## WMo4As3P2 (Cm): finding the biaxial strain in the (010) plane for a given mean nearest-neighbour distance

Target: a mean nearest-neighbour distance of 2.487 Å for WMo4As3P2 (Cm), within 0.002 Å. Variable: biaxial strain in the (010) plane. Method: PBE in VASP. The calculations can be done at -2, -1, 0, +1 and +2 % and at no other setting.

The search begins at -1 %, with a result of 2.475 Å. Because stretching a crystal usually moves its atoms apart and the current value is too low, the next setting to try is 0 %. This yields 2.486 Å. This lies within the tolerance. The search ends.